The task is to find the biaxial strain in the (0001) plane that gives InCuSi2O6 (R3) a band gap of 0.599 eV. The result may differ from the target by 0.004 eV. Each run uses r2SCAN in VASP. Calculations are available only at -0.5, 0, +0.5 and +1 %.

The first run is at 0 %. It gives 0.626 eV. The result is above the target. A single run gives no direction. So a second run follows at +1 %, and it gives 0.565 eV. A linear estimate from the last two runs puts the target near +0.44 %. The closest setting that can be used is +0.5 %. The run there gives 0.596 eV. The result lies within the tolerance. The search took three runs in total.